The question is at what biaxial strain in the (0001) plane the band gap of Mo2Se3S (P3m1) equals 0.726 eV, give or take 0.020 eV. Each run is an LDA calculation in PySCF. The structures come from an earlier relaxation with rev-vdW-DF2. Only a fixed set of settings can be run here: 0, +1, +2 and +3 %.

The first run, at +2 %, gives 0.493 eV. That falls short of the target. A second run at 0 % should show the direction, and it gives 0.736 eV.

Close enough to the target of 0.726 eV. The search ends after two runs. For exactly 0.726 eV, interpolation between the runs gives roughly +0.08 %.